The question here is which of 12 crystals of space group P2 has a band gap of 3.581 eV, within 0.200 eV. We calculate the band gap for one candidate at a time with PBE in GPAW. Earlier calculations give the formation energy for each candidate:

| candidate | formation energy (eV/atom) |
|---|---|
| InCu3O2 | −0.3971 |
| SiSnS4 | −0.3953 |
| HfSiGeSe6 | −0.3534 |
| Zr2TiMoSi8 | −0.5157 |
| Hf2SiPbO8 | −2.4607 |
| LaYTa2O8 | −3.2239 |
| Zr2TiSi3O12 | −2.9273 |
| TaVTe4Se4 | −0.3391 |
| TiVO4 | −2.6165 |
| Hf2SiSnO8 | −2.6904 |
| ZrSiGeS6 | −0.5551 |
| LaYTaNbO8 | −3.1929 |

Among crystals of space group P2, a higher formation energy has mostly gone together with a smaller band gap in earlier results, which helps guide the choice here. First up is SiSnS4, with a band gap of 1.540 eV. That is too low. The next candidate, Hf2SiPbO8, has a lower formation energy (−2.4607 eV/atom) and gives 2.050 eV. Since that falls short, we go for a lower formation energy. LaYTa2O8, with a formation energy of −3.2239 eV/atom, gives 3.945 eV. Drawing a straight line through the last two points, the target should be near a formation energy of −3.0773 eV/atom. We take LaYTaNbO8 (−3.1929 eV/atom), the nearest one left, and get 3.490 eV. The result falls inside the tolerance, so this crystal is the one we were after.